The task is to find the share of Ni replaced by Pt at which Ni8Si3Ge (Pm) has a density of states near the Fermi level of 0.295 states/eV per atom, to within 0.004 states/eV per atom, using calculations with PBE in Quantum ESPRESSO. Only 0, 12.5, 62.5, 75 and 100 % are available as settings for the runs, and any answer must be chosen from among them.

A first run at 100 % gives a value of 0.185 states/eV per atom. Run one took an extreme setting and fell short. Settings on one side are all that is left. Trying 62.5 % gives 0.292 states/eV per atom. The result is within the accepted tolerance, so we can stop.